Searching among crystals of four elements for a given formation energy

Here the question is which crystal among 13 crystals of four elements reaches a formation energy of -2.4567 eV/atom, within 0.1000 eV/atom. We calculate the formation energy candidate by candidate with PBE in VASP.

Earlier calculations already give the mean nearest-neighbour distance for each candidate, as listed in the following table.

\begin{tabular}{lr}
\hline
candidate & mean nearest-neighbour distance (Å) \\
\hline
ZrTiSi2O8 (P1) & 1.6857 \\
Ti2CoRuSi8 (P2/m) & 2.4182 \\
Ba2MoPbO6 (P4/mmm) & 2.2328 \\
LuYTi2O6 (P4/mmm) & 2.0899 \\
ZnCd2Te2S (P3m1) & 2.6616 \\
Zr2HfSnO8 (P-42m) & 2.0749 \\
AlIn3AsP3 (R3m) & 2.4853 \\
Zr3HfCN3 (R3m) & 2.2843 \\
Si5GeP2N6 (Pm) & 1.8243 \\
AlIn2Sb2As (Cm) & 2.6653 \\
Zn2FeRu3Pb2 (I4mm) & 2.6616 \\
BaZr2SnO6 (Amm2) & 2.1497 \\
Li2PtOsO6 (R-3) & 1.9259 \\
\hline
\end{tabular}

We can guide the search with a trend seen in earlier results for crystals of four elements: where the mean nearest-neighbour distance is larger, the formation energy is mostly higher as well.

The first candidate is AlIn2Sb2As, and the calculation gives -0.1617 eV/atom. Because the value is above the target, we look for a smaller mean nearest-neighbour distance and take Zr2HfSnO8 (2.0749 Å). Its result is -2.9712 eV/atom. A straight line through the last two results puts the target at a mean nearest-neighbour distance of about 2.1830 Å. Nearest remaining: BaZr2SnO6 (2.1497 Å), which gives -2.8667 eV/atom. A straight line through the last two results puts the target at a mean nearest-neighbour distance of about 2.4432 Å. Of the candidates left, Ti2CoRuSi8 is closest, at 2.4182 Å. It gives -0.3506 eV/atom. From the last two results, a linear estimate gives a mean nearest-neighbour distance of roughly 2.1935 Å. Among the candidates left, Ba2MoPbO6 is nearest with 2.2328 Å. The result is -2.0328 eV/atom. We were looking for a crystal that meets the target of -2.4567 eV/atom, and five runs have not produced one. Following the rule that guided the search and taking the results so far into account, such a crystal would need a mean nearest-neighbour distance somewhere between 2.1497 Å and 2.2328 Å. None of the candidates still untried lies in that range, so the search closes here, with the -2.8667 eV/atom of BaZr2SnO6 as the closest result.